A target band gap among crystals that contain gallium

Let's search 12 crystals that contain gallium for one whose band gap comes to 2.696 eV, within 0.100 eV, calculating one candidate at a time with PBEsol in VASP 6.6.1.

The table below lists the volume per atom of each candidate, known from earlier calculations.

```
candidate,volume per atom (Å³)
Al4Ga4SbN7 (Cm),12.530
AlGa9In2N12 (P31m),11.909
Ga3Fe (P4_2/mnm),15.386
Ga2In2Sb3As (Pmm2),29.939
SrCaNbGaO6 (I-4),11.824
Li3GaIn2O6 (C2/m),10.262
ZnGa2Te2Se2 (C2),26.683
Ga2Pd (I4/mcm),16.090
GaTlTeSe (P4mm),25.333
LuGaO3 (Pnma),10.688
Ga3AlAs4 (P-4m2),22.770
AlGaS5 (I-4),20.004
```

So for crystals that contain gallium, earlier results say the volume per atom and the band gap mostly move in opposite directions. A larger volume per atom tends to mean a smaller band gap, and we pick on that basis.

The first candidate is ZnGa2Te2Se2, and it gives 0.801 eV.

Below the target. Next is Ga3Fe, whose volume per atom is smaller at 15.386 Å³, giving 0.373 eV.

That didn't go as expected. With Ga3Fe we landed further from the target, so clearly the volume per atom isn't all that matters. Since the last result fell short of the target, Li3GaIn2O6 was tried next, as its volume per atom of 10.262 Å³ was smaller. It gave 2.652 eV.

This is the crystal that meets 2.696 eV, and we stop.